# Target ionisation energy search in films with (11-20) faces

Among 9 films with (11-20) faces, we look for an ionisation energy of 6.025 eV, to within 0.070 eV, running rSCAN in VASP 6.6.1 for one candidate after another. Geometries come from an earlier relaxation with PBEsol. Earlier calculations give the band gap of each candidate:

```
candidate	crystal structure	film	band gap (eV)
CsLuS2(11-20)	P6_3/mmc	9.9 Å	2.52
Zn2TeS(11-20)	P3m1	8.1 Å	2.46
In2CS(11-20)	P3m1	3.8 Å	1.31
ZnHgSeS(11-20)	P3m1	10.1 Å	1.39
Al2Ga5In3N10(11-20)	–	8 Å, Al at the surface	1.36
Sc3C2F(11-20)	P-3m1	6.6 Å	0.95
RbKCl2(11-20)	R-3m	11.3 Å	5.03
LiAlO2(11-20)	R-3m	7.0 Å	3.85
Ge2SnSe3(11-20)	P3m1	8.0 Å	0.88
```

For films with (11-20) faces, a larger band gap has mostly gone with a higher ionisation energy in earlier results. The choice is guided by that.

With ZnHgSeS(11-20) as the starting point, the result is 5.931 eV. That is too low, so a crystal with a larger band gap is next: Zn2TeS(11-20), whose band gap is 2.46 eV. It gives 5.763 eV. Against expectation, Zn2TeS(11-20) lands further from the target. Clearly band gap alone does not decide, and the search continues. With the value too low, CsLuS2(11-20) is tried next for its larger band gap of 2.52 eV. Result: 4.182 eV. This time the rule fails: CsLuS2(11-20) moves away from the target, so more than band gap is at play. The search proceeds. With the value too low, RbKCl2(11-20) is tried next for its larger band gap of 5.03 eV. Result: 6.055 eV. The search ends here, after four runs: this crystal meets the target, 6.025 eV.